# K2Zn2CO (P-6m2) and its mean nearest-neighbour distance: a scan of biaxial strain in the (0001) plane

The mean nearest-neighbour distance of K2Zn2CO (P-6m2) is calculated at several values of biaxial strain in the (0001) plane with PBE in Quantum ESPRESSO 7.5, until it reaches 2.4137 Å to within 0.0020 Å. The settings open to calculation are limited to -1, 0, +1 and +2 %.

The first run, at +1 %, gives 2.4289 Å.

At this stage the result is too high. It is known that stretching a crystal usually moves its atoms apart, so the search moved to 0 %, which gave 2.4124 Å.

The run at 0 % gives 2.4124 Å, which meets the target of 2.4137 Å. This took two runs in all.